Crystals of three elements screened for a given mean nearest-neighbour distance

Among 12 crystals of three elements, we looked for a crystal with a mean nearest-neighbour distance of 2.630 Å, within 0.020 Å. Each candidate was calculated separately with LDA in SIESTA. Before the search, the mean atomic mass of every candidate was already known. The values are listed here.

| candidate | mean atomic mass (u) |
|---|---|
| Pt2Se3S (P3m1) | 110 |
| Nb3VC2 (P3m1) | 59 |
| LiSbO2 (P3m1) | 40 |
| Ga2RhRu (Heusler) | 86 |
| Ni3AuSn2 (P6/mmm) | 102 |
| ZrInNi2 (Heusler) | 81 |
| CdHgO2 (P4/mmm) | 86 |
| GaInAs2 (P3m1) | 84 |
| LiTaO3 (P4/mbm) | 47 |
| Ta3NbC4 (C2/m) | 85 |
| TaBiSe4 (P2/m) | 118 |
| TaAsI (P-6m2) | 128 |

The choice of the next candidate followed earlier results for crystals of three elements, in which a higher mean atomic mass was mostly accompanied by a larger mean nearest-neighbour distance. The calculation for the first candidate, LiTaO3, gave 2.031 Å. The result was below the target, and we moved to a higher mean atomic mass with TaBiSe4 (118 u), which gave 2.617 Å. With this result close enough to 2.630 Å, the search among the crystals was complete.